This section seeks, among 9 crystals of space group Im-3m, one whose Debye temperature is 257.30 K within 3.00 K. Each candidate is calculated in turn with EAM in LAMMPS. The table below lists the mean nearest-neighbour distance of each candidate, taken from earlier calculations.

```json
[
  {"candidate": "AgMo7", "mean nearest-neighbour distance (Å)": 2.746},
  {"candidate": "Al12CuPt3", "mean nearest-neighbour distance (Å)": 2.770},
  {"candidate": "Fe4Co3Ni", "mean nearest-neighbour distance (Å)": 2.456},
  {"candidate": "FeMo7", "mean nearest-neighbour distance (Å)": 2.703},
  {"candidate": "CoW7", "mean nearest-neighbour distance (Å)": 2.724},
  {"candidate": "TaW7", "mean nearest-neighbour distance (Å)": 2.753},
  {"candidate": "Al12AgAu3", "mean nearest-neighbour distance (Å)": 2.863},
  {"candidate": "Ta3Mo5", "mean nearest-neighbour distance (Å)": 2.772},
  {"candidate": "Fe7Pt", "mean nearest-neighbour distance (Å)": 2.465}
]
```

Among crystals of space group Im-3m, a larger mean nearest-neighbour distance has mostly gone with a lower Debye temperature in earlier results, and the choice of candidates follows this. First, FeMo7 is calculated, giving a Debye temperature of 458.26 K. Since the value is too high, a crystal with a larger mean nearest-neighbour distance is chosen next. This is Al12AgAu3, with 2.863 Å, and it gives 257.64 K. This crystal is therefore the one that was sought.